**The pressure at which ZrTiPb2O6 (P4/mmm) reaches a chosen volume per atom**

The task is to find the pressure at which the volume per atom of ZrTiPb2O6 (P4/mmm) reaches 13.46 Å³, within 0.04 Å³. We answer it with PET-OMat-S calculations in UPET. Calculations are available only at 0, 2.5, 5 and 7.5 GPa, so the answer has to be chosen from among these settings.

A first calculation at 0 GPa yields 13.58 Å³.
As the value we have is too high, we use the fact that pressure lowers the volume per atom to decide where to go next. This points to 2.5 GPa, for which the calculation gives 13.38 Å³.
The target of 13.46 Å³ lies between the results for 0 GPa and 2.5 GPa, which are neighbouring settings, yet neither result is within the tolerance. The closer of the two is 2.5 GPa, with 13.38 Å³, and a straight line between the two results reaches the target at about 1.5 GPa.